# Target mean nearest-neighbour distance of TiCrAlC (P3m1): search over pressure

Runs with PBEsol in VASP 6.6.1 determine at which pressure the mean nearest-neighbour distance of TiCrAlC (P3m1) comes to 2.1600 Å, within 0.0010 Å. The settings open to calculation are 0, 2, 4 and 6 GPa, and no others.

The first run, at 0 GPa, gives 2.1734 Å.

The current value is too high. It is known that pressure usually brings the atoms closer together. The next setting is therefore 4 GPa, giving 2.1595 Å.

This is within the tolerance. The search is complete after two runs.